I searched 13 crystals that contain zinc for one with a band gap of 2.966 eV, allowing 0.100 eV either way. The band gap of each candidate came from a separate vdW-DF-cx calculation in VASP 6.6.1. The crystal structures themselves had been relaxed beforehand with a different method, PBE. The table below gives the mean atomic mass of each candidate, which was known in advance.

| candidate | structure | mean atomic mass (u) |
|---|---|---|
| Zn4BeTe5 | I-4m2 | 91 |
| MgTi2ZnO6 | R3 | 28 |
| Zn3Te2Se | Cmc2_1 | 88 |
| ZnIn | Pmma | 90 |
| TiZnO3 | R-3 | 32 |
| Zn4BeS5 | I-4m2 | 43 |
| Mg2Zn3O5 | R3m | 32 |
| Ba2ZnMoO6 | Fm-3m | 53 |
| ZnGeAsP | R3m | 61 |
| MgZn2Sn3O6 | P3m1 | 51 |
| ZnPb | Pmma | 136 |
| MgZnO2 | Cm | 30 |
| ZnCdSb4 | F222 | 111 |

Earlier results for crystals that contain zinc show that those with a higher mean atomic mass mostly have a smaller band gap. That gives a sensible way to choose which candidate to try.

The first candidate is Ba2ZnMoO6, and its band gap comes out at 2.255 eV.

Since the value falls short, the next candidate is TiZnO3, whose mean atomic mass of 32 u is lower. The result is 2.984 eV.

This is close enough to the target of 2.966 eV, so the search ends here, after two runs.